The task was to find the biaxial strain in the (0001) plane that brought the mean nearest-neighbour distance of ZrS2 (CdI2 type) to 2.5423 Å, within 0.0010 Å. Each run was a PBE+D3(BJ) calculation done in VASP. We could only run calculations at -2.25, -1.5, -0.75 and 0 %, so we limited the search to these settings.

The first run, at 0 %, gave 2.5567 Å. We were too high at this stage. Since stretching a crystal usually moves its atoms apart, we moved to −0.75 %, on the side that should correct this. That run gave 2.5511 Å. We drew a straight line through the last two results. It crossed the target at about −1.93 %, so we ran the nearest available setting, −2.25 %, and got 2.5402 Å. The runs at −2.25 % and −0.75 % bracketed the target. We picked −1.5 % between them and got 2.5457 Å. No available setting gave a value within the tolerance. The target of 2.5423 Å was between the results for −2.25 % and −1.5 %, and since these two were neighbours, there was nothing left to test between them. We recorded −2.25 % as the closest, with 2.5402 Å, and noted that a straight line between the two results crossed the target at about −1.96 %.